Exercise: at which thickness of a film with (10-11) faces does the mean nearest-neighbour distance of Cu (hcp) reach 2.5370 Å, within 0.0007 Å? We answer this with calculations using PBE in GPAW 26.7.0. A calculation is possible at 3.9, 5.9, 7.9 and 9.8 Å, but at no other setting.

First, a run at 5.9 Å. This gives 2.5351 Å. This is too low. One run does not show which way to go. So a second run is made at 7.9 Å. It gives 2.5368 Å. The target of 2.5370 Å is reached within the tolerance. The search ends after two runs.